This section determines the pressure that brings the lattice parameter c of Al2CoNi (P2_1) to 4.5801 Å within 0.0040 Å. The calculations use PET-OMat-S in UPET. Our calculations admit no settings other than 0, 3, 6 and 9 GPa.

A first calculation at 9 GPa returns 4.5273 Å. So far the value is too low. Given that pressure usually shortens the lattice parameters, the search turns to 6 GPa, where the calculation yields 4.5514 Å.

From a linear estimate through the last two points, the target lies at about 2.4 GPa. At 3 GPa, the closest available setting, the calculation gives 4.5778 Å. The result is close enough to the target of 4.5801 Å, so no further run is needed.

For reference, the next table gathers all of these runs in the sequence in which they were performed.

```
pressure (GPa)   c (Å)
9               4.5273
6               4.5514
3               4.5778
```